The band gap of Hf2TiMoO8 (Pmm2) depends on the pressure. We seek the setting that gives 0.794 eV, within 0.007 eV, using calculations with rSCAN in VASP. The crystal structures used here had previously been relaxed with r2SCAN. Runs may be carried out at 0, 4, 8 and 16 GPa, and at no other settings.

The calculation at 0 GPa, our starting point, gives 0.947 eV.

The first run was made at the extreme setting, and the value obtained is too high. Only settings on one side remain, so 4 GPa is taken next. It gives 0.904 eV.

A linear estimate from the last two results places the target near 14.2 GPa. We therefore run at 16 GPa, the nearest setting available, and obtain 0.797 eV.

This value is close enough to 0.794 eV, and the search is complete after three runs.